## Selecting from crystals that contain vanadium by volume per atom

The candidates are 11 crystals that contain vanadium. The goal is a volume per atom of 13.13 Å³, within 0.50 Å³. Each candidate is calculated separately with PBE in VASP.

The table below gives the known mean atomic mass of each candidate.

| candidate | structure | mean atomic mass (u) |
|---|---|---|
| V6GaSn4 | R-3m | 77.29 |
| VCrO3 | R3c | 30.19 |
| Er9V4B | Cmcm | 122.85 |
| TaNbV2Ni2 | Amm2 | 82.19 |
| TiVMoN3 | P3m1 | 39.46 |
| Tm2Hf2V4Si7 | I4/mmm | 73.01 |
| V5Ni4Si4 | I4/m | 46.29 |
| Y2V17B3 | R-3m | 48.92 |
| TaVS5 | Amm2 | 56.03 |
| Ta2VN3 | Pmn2_1 | 75.81 |
| Ta5VB4 | P-3m1 | 99.89 |

The choice of candidates is guided by earlier results for crystals that contain vanadium. In these, the volume per atom is mostly larger when the mean atomic mass is higher. The search starts with Ta2VN3. The result is 10.26 Å³. This result is too low. The next candidate therefore has a higher mean atomic mass. It is Ta5VB4, with a mean atomic mass of 99.89 u. Its result is 13.30 Å³. The sought crystal has been found. No further candidates are checked.